# Finding the biaxial strain in the (0001) plane at which GaInSb2 (P3m1) reaches a target mean nearest-neighbour distance

At which biaxial strain in the (0001) plane does the mean nearest-neighbour distance of GaInSb2 (P3m1) reach 2.7191 Å, within 0.0020 Å? This question is answered by calculations with PBEsol in VASP. The setup permits calculations at -1, 0, +1 and +2 %, and no other values can be chosen.

At 0 %, the calculation yields 2.6980 Å. It is known that stretching a crystal usually moves its atoms apart. With the present value too low, the search therefore continues with +1 %, and the result is 2.7086 Å.

The last two runs suggest, by a linear estimate, a setting of about +2.0 %. The closest one available is +2 %, and it yields 2.7191 Å. The result falls within the tolerance, and the search stops after three runs.

A complete list of the runs, given in the order in which they were performed, appears in the table below.

```
strain (%),mean nearest-neighbour distance (Å)
0,2.6980
1,2.7086
2,2.7191
```